The task is to find the biaxial strain in the (001) plane at which Al2InAs2P (I-4m2) has a mean nearest-neighbour distance of 2.457 Å, to within 0.001 Å. Calculations with PBEsol, performed in VASP, provide the answer. Runs are available at -0.75, 0, +0.75 and +1.5 % and at no other settings.

A first calculation is made at −0.75 %. The result is 2.451 Å. The value obtained so far is too low. Since stretching a crystal usually moves its atoms apart, the next run uses 0 %, which gives 2.457 Å. The result falls within the tolerance, and the search stops after two runs.